At which share of Ga replaced by Al does the longitudinal speed of sound of GaP (zinc blende) come to 6.716 km/s, within 0.100 km/s? We find out with PET-MAD-S 1.6 in UPET. We can run the calculation only at 0, 25, 50, 75 and 100 %.

Run one uses 0 % and yields 5.903 km/s.

With the first run placed at the extreme end of the range and its result too low, the search could only move in one direction. 50 % was therefore tried next, giving 6.667 km/s. The result is within the tolerance, so no further run is needed.